I ask at which strain along [001] under uniaxial stress the volume per atom of CaTe (rock salt) reaches 31.630 Å³, within 0.050 Å³, and answer this with PBEsol calculations in Quantum ESPRESSO 7.5. I could only run calculations at -2, -1, 0, +1 and +2 %, so the answer is restricted to these settings.

I begin at 0 %, where I find 31.137 Å³. At this point my result was too low. It is known that stretching a crystal usually gives it more volume, so the next setting I chose was +2 %, and it yielded 31.608 Å³. This is close enough to 31.630 Å³ to meet the tolerance, and I stopped there.